# Selection of a crystal by electron affinity from films with (110) faces that contain antimony

This search looked for a crystal among 12 films with (110) faces that contain antimony whose electron affinity came to 2.8 eV within 0.1 eV, calculating each candidate in turn with PBE in GPAW 26.7.0.

The following table gives the mean nearest-neighbour distance of the candidates, as found in earlier calculations.

```
candidate           crystal structure                     film  mean nearest-neighbour distance (Å)
AlSb(110)                 zinc blende                    8.8 Å                                2.677
Al3SbAs2(110)                       –  12 Å, Sb at the surface                                2.482
GaSb(110)                 zinc blende                   11.0 Å                                2.675
B2SbP(110)                          –    8 Å, P at the surface                                2.048
Ga2SbAs(110)                        –   8 Å, Sb at the surface                                2.498
Sr3Ca6BiSb2P3(110)                  –   9 Å, Sb at the surface                                2.920
BSb(110)                  zinc blende                    7.5 Å                                2.235
Al5Sb2As3(110)                      –  10 Å, Sb at the surface                                2.489
Ga2BiSb(110)                    I-42d                    8.9 Å                                2.707
Ga5Bi2Sb3(110)                      –  11 Å, Bi at the surface                                2.685
Li3Sb(110)                      Fm-3m                   13.9 Å                                2.746
Ge6Sb2N4O3(110)                     –   9 Å, Sb at the surface                                1.931
```

For films with (110) faces that contain antimony, earlier results showed that the electron affinity was mostly smaller where the mean nearest-neighbour distance was larger. The search made use of this.

Calculation began with AlSb(110), whose electron affinity came out at 4.1 eV. This was too high, so a crystal with a larger mean nearest-neighbour distance came next: Li3Sb(110), with 2.746 Å. It gave 2.8 eV. The result matched the target of 2.8 eV within the tolerance, so this crystal was the one sought.